Searching crystals of space group Cm for a target formation energy

Among 14 crystals of space group Cm, one with a formation energy of −0.25 eV/atom to within 0.04 eV/atom is sought. Each candidate in turn is calculated with r2SCAN+rVV10 in VASP. For each candidate the volume per atom is already known from earlier work of this kind and appears in the table that follows.

```
candidate     volume per atom (Å³)
NbWTe4                       26.33
CdPbSe2                      27.27
ZrSn2Se3S3                   24.87
Bi3SbTeSe3S2                 28.63
NbWSe4                       21.32
TiSn2Se3S3                   23.71
Ge4Se3S                      22.93
Cd3GeO4                      13.63
Sn8Te5S3                     29.89
W3Te5Se                      25.27
Sn8TeO7                      22.52
TaNbPdSe6                    22.32
NbWS4                        18.68
Bi3SbTe4S2                   31.44
```

The choice of candidates rests on earlier results for crystals of space group Cm: in these, a larger volume per atom usually comes with a higher formation energy. First, ZrSn2Se3S3 is calculated. Its formation energy comes out as −0.86 eV/atom. To raise the value, a crystal with a larger volume per atom is needed. Bi3SbTe4S2, with 31.44 Å³, gives −0.29 eV/atom. It is thus the crystal that was looked for.